At which biaxial strain in the (001) plane does the density of states near the Fermi level of ZrTiGe2 (Amm2) reach 0.434 states/eV per atom, within 0.005 states/eV per atom? I answer this with RPBE calculations in SIESTA. The crystal structures were relaxed beforehand with LDA. Runs are available at -2, -1, 0, +1 and +2 % and at no other settings.

My first run is at 0 %. It gives 0.403 states/eV per atom. Too low so far. I probe +1 % to see which way the value moves, and obtain 0.431 states/eV per atom. That is within the tolerance, so the search ends here.